The search looks among 12 crystals of space group Amm2 for one with a Young's modulus of 301 GPa, within 10 GPa. Each candidate is calculated in turn with PET-OMat-S in UPET 0.3.1. The table lists the candidates with their mean nearest-neighbour distance. The values come from earlier calculations.

\begin{tabular}{lr}
\hline
candidate & mean nearest-neighbour distance (Å) \\
\hline
TaW2MoC4 & 2.214 \\
Zr2NiPt & 2.725 \\
Fe3CoCuPd & 2.519 \\
Ga3InSb4 & 2.715 \\
Cd3CoS4 & 2.422 \\
Al3GaSbAs3 & 2.512 \\
Co3Pt2Re3 & 2.596 \\
Si7Sn & 2.392 \\
Mn2FeCo3P3 & 2.241 \\
ZrHf3N2 & 2.242 \\
ThLa2Cd3Ir3 & 2.920 \\
HfTiOs2As2 & 2.566 \\
\hline
\end{tabular}

In crystals of space group Amm2, the mean nearest-neighbour distance and the Young's modulus mostly move in opposite directions, as earlier results show. Those with a larger mean nearest-neighbour distance thus tend to have a lower Young's modulus. This guided the search. The search begins with TaW2MoC4, which gives 555 GPa. The result is too high. The next crystal, Co3Pt2Re3, has a larger mean nearest-neighbour distance of 2.596 Å. It yields 307 GPa. The crystal meets the condition. The search took two runs.